## Crystals with the rock-salt structure: crystal with a given minimum direct gap

Of 16 crystals with the rock-salt structure, one with a minimum direct gap of 2.425 eV, within 0.200 eV, is sought. Each candidate is calculated in turn with HSE06@PBE in GPAW. Structures: relaxed with PBEsol before these calculations.

Each candidate, with its mean atomic mass, which is already known:

```
candidate	mean atomic mass (u)
SrO	51.8
MgTe	76.0
NaH	12.0
RbI	106.2
RbCl	60.5
KBr	59.5
NaI	74.9
ZnO	40.7
AgI	117.4
TlBr	142.1
CaO	28.0
LiH	4.0
NaCl	29.2
NaF	21.0
BaTe	132.5
CaSe	59.5
```

Among crystals with the rock-salt structure, a higher mean atomic mass has mostly gone with a smaller minimum direct gap in earlier results. The choice of candidate follows this trend.

Starting with RbI, the minimum direct gap comes out as 4.830 eV. Since the last result is too high, the next candidate has a higher mean atomic mass: BaTe, at 132.5 u, giving 2.608 eV. This crystal is the one sought, and the search ends.